This entry records a search among 8 crystals that contain hydrogen for one with a Debye temperature of 371 K, to within 10 K. Candidates are calculated one after another using PBE+D3(BJ) in VASP 6.6.1.

The table below lists the mean nearest-neighbour distance of the candidates, taken from previous calculations.

```
candidate  structure  mean nearest-neighbour distance (Å)
SrH2        fluorite                                 2.52
CaH2        fluorite                                 2.32
CsH        CsCl type                                 3.28
LaH2        fluorite                                 2.42
LuH2        fluorite                                 2.15
CaMgHN        I4_1md                                 2.20
SrCaH4        P4/mmm                                 2.39
SrCaH4        P4/nmm                                 2.40
```

Earlier results for crystals that contain hydrogen show that those with a larger mean nearest-neighbour distance mostly have a lower Debye temperature. This trend guides the choice of candidates here. Starting with CaH2, the result was 606 K. The result exceeds the target. The next candidate is therefore SrH2, whose mean nearest-neighbour distance is larger at 2.52 Å. Its result was 377 K. The result matches the target of 371 K, so this is the crystal that was looked for. The search took two runs.